Locating a prescribed effective hole mass among crystals of space group P-3m1

Of 13 crystals of space group P-3m1, one with an effective hole mass of 1.43 mₑ, within 0.05 mₑ, is sought. Each candidate is calculated in turn with PBEsol in ABINIT. Band gap of the candidates, from earlier calculations:

```
candidate     band gap (eV)
Al2GaInS6              0.88
CaMg2Bi2               0.49
MgAl2C2                1.64
Mg3P2                  1.12
Al2GaInO6              2.63
KLiNb2Se4              0.63
K3I2Cl                 3.78
Sc2GaInO6              2.18
ScGa2InO6              2.10
YGa5N6                 0.52
Ba2SrZrTi2O9           2.16
Sr3ZrTi2O9             2.23
Hf2SnO6                2.61
```

The choice is guided by earlier results for crystals of space group P-3m1, in which those with a larger band gap mostly also have a larger effective hole mass. Starting with YGa5N6, the effective hole mass comes out as 0.99 mₑ. Below the target, so the choice moves to a larger band gap. Mg3P2 (1.12 eV) gives 0.29 mₑ. With Mg3P2, the result moved away from the target. The rule of thumb fails here, so band gap is not the only factor. The search continues. Since the last result is too low, the next candidate has a larger band gap: Al2GaInO6, at 2.63 eV, giving 1.45 mₑ. 1.45 mₑ for Al2GaInO6 is within the tolerance. Search finished after three runs.